### Finding a chosen formation energy among crystals that contain indium

Target: a formation energy of -0.552 eV/atom, within 0.050 eV/atom, for one of 11 crystals that contain indium. Calculations are done one at a time with PBEsol in Quantum ESPRESSO. Earlier calculations give the volume per atom of each candidate:

| candidate | structure | volume per atom (Å³) |
|---|---|---|
| Y2GaInN4 | R3m | 12.6 |
| In2CO | P-6m2 | 15.2 |
| ScInN2 | Pmmn | 11.8 |
| AlGaIn2N4 | Cmmm | 11.1 |
| AlGaIn2SbAs3 | Cm | 26.9 |
| InTlN2 | Cm | 16.4 |
| AlGaInP3 | P3m1 | 21.9 |
| Hf3InN4 | Pm-3m | 11.8 |
| YIn2N3 | P-3m1 | 13.1 |
| Ti2InN3 | P-3m1 | 10.4 |
| InAgSn | half-Heusler | 25.0 |

For crystals that contain indium, earlier results link a larger volume per atom with a higher formation energy in most cases. Candidates are picked with this in mind.

Beginning with In2CO gives -0.080 eV/atom. The result is above target. Next comes Ti2InN3, whose volume per atom is smaller at 10.4 Å³, and it gives -1.129 eV/atom. The last two results, joined by a straight line, point to a volume per atom of about 13.0 Å³. Taking YIn2N3, at 13.1 Å³, gives -0.546 eV/atom. Close enough to -0.552 eV/atom, so this crystal is the answer. Stopped after three runs.